The target is a strain normal to the plane of 0.596 % for Zn8Se3S5 (P3m1), to within 0.100 %. The setting varied is biaxial strain in the (0001) plane, and each run uses PET-MAD-S 1.6 in UPET 0.3.1. Runs exist for -2, -1, +1 and +2 % only.

The search begins at +1 %, with a result of -0.594 %. At this point the value is too low. From physics, a crystal that is stretched in a plane usually gets thinner across it, so -2 % comes next, with a result of 1.236 %.

Drawing a straight line through the two latest results puts the target near -1.0 %. At -1 %, the nearest setting, the result is 0.616 %. That result meets the target of 0.596 % within the tolerance, so no further runs are needed.

All runs are collected in the following table, in the order carried out.

```
strain (%)  normal strain (%)
1                      -0.594
-2                      1.236
-1                      0.616
```